Using WC in FLEUR, we look for the strain along [0001] under uniaxial stress at which Be2CdHgS4 (P3m1) reaches a minimum direct gap of 0.99 eV, allowing a deviation of 0.02 eV. The geometries entering these calculations come from an earlier relaxation with PBEsol. It is worth keeping in mind that the runs are limited to a fixed set of settings, namely -1.5, -0.75, 0, +0.75 and +1.5 %.

The first run, at 0 %, gives 0.86 eV.
The result is too low, but from one point we cannot yet see the direction. A second run at -1.5 % gives 1.00 eV.
This agrees with the target within the tolerance, which concludes the search.
Interpolating between the calculated points gives about -1.393 % as the setting for exactly 0.99 eV.